# Selecting a crystal from crystals of space group P6_3mc that contain tellurium by its density

In this protocol the density of 11 crystals of space group P6_3mc that contain tellurium is calculated one crystal after the other with PET-MAD-S 1.6 in UPET 0.3.1 until one of them reaches 5.63 g/cm³ within 0.10 g/cm³. The table below gives the known mean atomic mass of all candidates.

| candidate | mean atomic mass (u) |
|---|---|
| MgZn3Te4 | 91.4 |
| MgTe | 76.0 |
| ZnTe | 96.5 |
| HgTe | 164.1 |
| Cd3TeSe2 | 103.8 |
| K6ZnTe4 | 73.7 |
| Mg3ZnTe4 | 81.1 |
| CaGa2GeTe | 76.0 |
| HgZnTe2 | 130.3 |
| Zn2TeS | 72.6 |
| K6HgTe4 | 86.0 |

Earlier results for crystals of space group P6_3mc that contain tellurium show that those with a higher mean atomic mass mostly also have a higher density, and this guides the choice of the next candidate.

1. For K6HgTe4, with which the search opens, the result is 3.56 g/cm³.
2. Since the result lies below the target, we turn to a crystal with a higher mean atomic mass, namely HgZnTe2 at 130.3 u. It gives 6.78 g/cm³.
3. The straight line through the last two results hits the target near 114.5 u in mean atomic mass. Of the crystals left, Cd3TeSe2 is nearest, with 103.8 u. It comes out at 5.57 g/cm³.

This lies within the tolerance around the target of 5.63 g/cm³, so this crystal is the one sought, found after three runs.